Question: which of 10 crystals of four elements has a minimum direct gap of 0.59 eV, within 0.05 eV? The minimum direct gap is calculated for one candidate at a time, with LDA in GPAW. Relaxation of the structures was done separately, with r2SCAN+rVV10, before the runs listed here. The mean atomic mass, already known, is listed for each candidate:

\begin{tabular}{lr}
\hline
candidate & mean atomic mass (u) \\
\hline
NbPb2BiO6 (Pmm2) & 81 \\
GeBiSb3Te7 (P3m1) & 128 \\
ScGeBi3Se7 (P3m1) & 108 \\
GeBiSbTe4 (Pm) & 131 \\
LaNbPb2O6 (Pmm2) & 74 \\
Ge3SnTeSe3 (Pm) & 88 \\
GeBiSbTe4 (C2/m) & 131 \\
ScGeBi3Te7 (P3m1) & 136 \\
ScGeBi3S7 (P3m1) & 81 \\
NbTl3P2Cl2 (Fmm2) & 105 \\
\hline
\end{tabular}

Among crystals of four elements, a higher mean atomic mass mostly goes with a smaller minimum direct gap, according to earlier results. The choice follows this.

For NbPb2BiO6, taken first, the minimum direct gap is 1.45 eV. Since the value is too high, a crystal with a higher mean atomic mass is chosen next. This is GeBiSb3Te7, with 128 u, and it gives 0.28 eV. To bring the value up, ScGeBi3Se7 is chosen (mean atomic mass 108 u, lower). Result: 0.59 eV. This crystal fits the target, and the search ends after three runs.